The aim is to find the pressure at which BaSrHf2O6 (P4/mmm) has a lattice parameter a of 4.1479 Å, within 0.0040 Å. The runs were made with PET-OMat-S in UPET 0.3.1. Calculations can be run only at the settings 0, 2.5, 5, 7.5 and 10 GPa, so the answer has to be taken from among these values.

A first run is made at 0 GPa. It gives 4.1694 Å.

It is known that pressure usually shortens the lattice parameters. As the value obtained so far is too high, the search moves to 5 GPa, and the result there is 4.1289 Å.

Following a straight line through the last two runs, the target lies near 2.7 GPa. The next run uses 2.5 GPa, the nearest setting, and gives 4.1484 Å.

The target, 4.1479 Å, is reached within the tolerance, so the search ends.